Searching germanium-doped crystals for a target substitution energy

Out of 9 germanium-doped crystals, we want one whose substitution energy comes to 1.24 eV, with a tolerance of 0.10 eV. The substitution energy is computed with MACE-MPA-0 in MACE 0.3.16, one candidate after another. The table below lists the change in volume per atom of each candidate, taken from earlier calculations.

\begin{tabular}{lrrr}
\hline
candidate & crystal structure & defect & change in volume (\%) \\
\hline
AlInAs2 & P-4m2 & Ge-doped, +3\% biaxial strain in the (001) plane, cell of 32 atoms & 0.358 \\
Ti2GaAs3 & P-6m2 & Ge-doped, cell of 24 atoms & -1.896 \\
Ga2AsP & R3m & Ge-doped, cell of 32 atoms & 0.215 \\
Al3Ni & Cmmm & Ge-doped, cell of 32 atoms & 0.334 \\
SnSiO4 & P-42\_1m & Ge-doped, cell of 24 atoms & -3.061 \\
CaSiSnO5 & C2/c & Ge-doped, cell of 32 atoms & 1.242 \\
TiP2O7 & Pa-3 & Ge-doped, cell of 40 atoms & 1.572 \\
Zr3Si3N8 & R3 & Ge-doped, cell of 28 atoms & 5.219 \\
Al2SbAs & P-4m2 & Ge-doped, cell of 32 atoms & 0.676 \\
\hline
\end{tabular}

We can use a trend from earlier results here. For germanium-doped crystals, those with a larger change in volume per atom mostly also have a higher substitution energy.

The search begins with Ge-doped Al3Ni. Its substitution energy is 0.46 eV.

Too low. We pick Ge-doped TiP2O7, whose change in volume per atom is larger at 1.572 %, and obtain 3.21 eV.

Fitting a straight line to the last two results gives a change in volume per atom of about 0.685 %. The best match left is Ge-doped Al2SbAs (0.676 %), which comes out at 1.22 eV.

This is the one we were looking for, found after three runs.